Na5LiSe6 (P-62m): adjusting strain along [001] under uniaxial stress to reach a prescribed uniaxial stress

At what strain along [001] under uniaxial stress does Na5LiSe6 (P-62m) attain a uniaxial stress of -0.25 GPa, to within 0.06 GPa? Calculations with PBEsol in VASP are used to answer this. Within this study, a crystal can be evaluated at -1.6, -0.8, +0.8 and +1.6 % only.

The initial setting is -1.6 %. This gives -0.58 GPa. The result up to this point is too low. Given that more stretching needs more tensile stress, the setting +0.8 % is examined next. It gives 0.29 GPa.

A linear estimate from the last two runs places the target near -0.69 %. The closest setting available is -0.8 %, which yields -0.29 GPa. The target of -0.25 GPa is thereby met within the tolerance, and the search stops here.